For 9 films that contain hafnium, the density of states near the Fermi level is computed one by one with PBEsol using the unnamed plane-wave code, until a value of 0.78 states/eV per atom within 0.02 states/eV per atom is found. The table below lists the candidates together with their mean nearest-neighbour distance, as obtained in earlier calculations.

| candidate | crystal structure | film | mean nearest-neighbour distance (Å) |
|---|---|---|---|
| ZrHfCO(11-20) | R3m | 8.1 Å | 2.177 |
| HfTaNbC3(010) | Imm2 | 9.0 Å | 2.160 |
| HfRe2(10-10) | P6_3/mmc | 4.5 Å | 2.626 |
| Hf6Al2CN(110) | C2/m | 12.7 Å | 2.319 |
| HfTiNbN3(010) | Imm2 | 8.7 Å | 2.120 |
| Hf2In5(100) | – | 10 Å, In at the surface | 2.947 |
| HfB2(11-20) | P6/mmm | 6.3 Å | 1.986 |
| ZrHfSn(10-10) | P-62m | 20.0 Å | 2.887 |
| HfTi3N4(010) | C2/m | 4.6 Å | 2.051 |

Earlier results for films that contain hafnium show that a larger mean nearest-neighbour distance mostly goes with a higher density of states near the Fermi level. This is used to guide the choice of candidates.

1. The search is begun with ZrHfCO(11-20), for which 0.52 states/eV per atom is obtained.
2. The value falls short of the target. Next, Hf6Al2CN(110) is chosen for its larger mean nearest-neighbour distance (2.319 Å), and 0.76 states/eV per atom is obtained.

The search is ended here, since this crystal is the one sought. It was found after two runs.